The electron affinity of single layers and the search for a target value

Which of 13 single layers has an electron affinity of 2.799 eV, within 0.100 eV? The electron affinity is calculated with PBE0@PBE in GPAW 26.7.0, one candidate at a time. All structures had been relaxed with PBE+D3(BJ) first.

Band gap for each candidate, from earlier calculations:

| candidate | band gap (eV) |
|---|---|
| Ga5In3Se8 | 3.2 |
| Sn2BrN | 1.5 |
| BaSnF4 | 5.9 |
| Mg2SnBr6 | 4.4 |
| Hf2Se3S | 2.0 |
| BiSbTe2S | 1.8 |
| Zr3HfSe8 | 1.9 |
| MgCl2 | 8.2 |
| Hf2SnSe3S3 | 1.9 |
| Mg2H2O3 | 4.9 |
| ZrHf2S6 | 2.7 |
| WSe2 | 2.9 |
| BiSb3Te4Se2 | 1.6 |

Guide: for single layers, earlier results show a smaller electron affinity mostly where the band gap is larger.

The first run, for BiSb3Te4Se2, gives 3.869 eV. The result is too high. Ga5In3Se8, with the larger band gap of 3.2 eV, follows and gives 3.432 eV. Linear estimate from the last two results: band gap about 5.5 eV. Closest remaining: BaSnF4 at 5.9 eV, result 0.883 eV. A straight line through the last two results puts the target at a band gap of about 3.9 eV. Nearest among those left is Mg2SnBr6 (4.4 eV), which gives 2.829 eV. Mg2SnBr6 meets the target with 2.829 eV, after four runs.